We determine, with SevenNet-0+D3(BJ) in SevenNet, the strain along [110] under uniaxial stress at which Sc3AlN4 (P-43m) attains a maximum zone-centre phonon frequency without LO shift of 693.27 cm⁻¹ to within 0.50 cm⁻¹. The accessible settings are restricted to -1.5, -0.75, 0, +0.75 and +1.5 %.

The run at 0 % returns 687.66 cm⁻¹. This is too low, and one run does not show the direction, so a second run follows at +1.5 %. It gives 683.94 cm⁻¹.

The last two results, joined by a straight line, meet the target near −2.26 %. At −1.5 %, the closest available setting, the value is 693.15 cm⁻¹. With this result within tolerance, the search for 693.27 cm⁻¹ ends.